## Adjusting the biaxial strain in the (001) plane to set the in-plane stress of Ba2LaTaO6 (C2/m)

Using PBEsol in GPAW, we seek the biaxial strain in the (001) plane for which the in-plane stress of Ba2LaTaO6 (C2/m) comes to -1.76 GPa, allowing a tolerance of 0.30 GPa. Runs were possible at -2, -1, +1 and +2 % and at no other settings, which limits the question to these points.

At -2 %, the initial run gives -3.59 GPa. The value so far was too low. Because more stretching needs more tensile stress, the next run used -1 %, which gave -1.74 GPa. At -1 %, the value of -1.74 GPa satisfies the target of -1.76 GPa, which completes the search in two runs. Interpolated between the calculated settings, the point giving exactly -1.76 GPa lies at about -1.01 %.